# Which of the crystals of four elements has the wanted mean nearest-neighbour distance

This search looks among 12 crystals of four elements for one with a mean nearest-neighbour distance of 1.95 Å, within 0.03 Å. Candidates are calculated one by one with LDA in VASP 6.6.1. All candidates have a known mean atomic mass. The table gives these values.

```
candidate    structure  mean atomic mass (u)
SrZr2PbO6        Fm-3m                  57.3
ScNbPb2O6         Pmm2                  64.8
V4WMoO16            C2                  33.6
Al2Ga2InAs5       Imm2                  68.3
TaNbH2O6           R-3                  37.2
AlGaSbAs          P3m1                  73.3
AlGa3As2N2        Cmm2                  51.8
Ni4AgAuSn4          Pm                 101.4
Zn5CdHg2S8          Pm                  68.6
Ga3InSe3S         P3m1                  74.1
K2TaNbS6        P4/mmm                  54.4
HfSi2GeO8        I-4m2                  36.3
```

Among crystals of four elements, a higher mean atomic mass mostly goes with a larger mean nearest-neighbour distance. This follows from earlier results and guides the search. First, SrZr2PbO6 is calculated. The result is 2.22 Å. The result is above the target. The next choice is TaNbH2O6, with a lower mean atomic mass of 37.2 u. It gives 1.55 Å. A straight line through the last two points suggests a mean atomic mass of about 49.2 u. The candidate left that comes nearest is AlGa3As2N2, with 51.8 u. It gives 2.08 Å. The search ends without a match. From the results so far and the search rule, the wanted crystal should have a mean atomic mass between 37.2 u and 51.8 u. No untried candidate lies in that range. The closest result was that of AlGa3As2N2, at 2.08 Å.